Target for this search: a lattice parameter a of 3.481 Å for CuH4C5SN3 (P2_1), within 0.020 Å, set by choosing the pressure. The runs are done with PBE+D3(BJ) in VASP. The available settings are 0, 2, 4 and 6 GPa, and runs at settings in between are not possible.

A first run at 2 GPa comes out at 3.592 Å. So far the result is too high. It is known that pressure usually shortens the lattice parameters. Following this, the search moves to 4 GPa and obtains 3.494 Å. Here the result falls within the tolerance around the target 3.481 Å, and the search ends.